## Finding the biaxial strain in the (010) plane that gives GaInN2 (Cm) its wanted band gap

The aim is to find the biaxial strain in the (010) plane at which GaInN2 (Cm) attains a band gap of 0.557 eV, to within 0.008 eV. Calculations with PBEsol in VASP provide the answer. Runs are available at -2.25, -1.5, -0.75 and 0 % and at no other settings.

A first run at −2.25 % returns 0.579 eV. With the first run at the edge of the range and its value too high, every remaining candidate lies on one side. The search turns to −0.75 % and obtains 0.515 eV. A straight line through the last two runs reaches the target at about −1.73 %. The nearest available setting is −1.5 %, and it gives 0.556 eV. The value now falls within the tolerance, which ends the search after three runs.